**Finding a wanted band gap within crystals of space group R3c**

Which of 8 crystals of space group R3c has a band gap of 3.93 eV, within 0.07 eV? To answer this, r2SCAN calculations in Quantum ESPRESSO were run for one candidate at a time. The calculations used structures relaxed beforehand with PBEsol.

The table below gives the known mean atomic mass of every candidate.

| candidate | mean atomic mass (u) |
|---|---|
| NaNbO3 | 33 |
| LiTaO3 | 47 |
| MgTiO3 | 24 |
| AgNbO3 | 50 |
| NbCuO3 | 41 |
| NaTaO3 | 50 |
| MgSiO3 | 20 |
| LiNbO3 | 30 |

Earlier data on crystals of space group R3c linked a higher mean atomic mass with a smaller band gap in most cases. This relation, limited to crystals of space group R3c, directed the search.

1. First, NbCuO3 was calculated. Its band gap came out as 0.73 eV.
2. Too low. A lower mean atomic mass was sought, and MgSiO3, at 20 u, gave 6.14 eV.
3. A linear estimate from the last two results placed the target near a mean atomic mass of 29 u. The closest candidate left was LiNbO3, at 30 u, which gave 3.95 eV.

This was the crystal sought, and the search for 3.93 eV ended after three runs.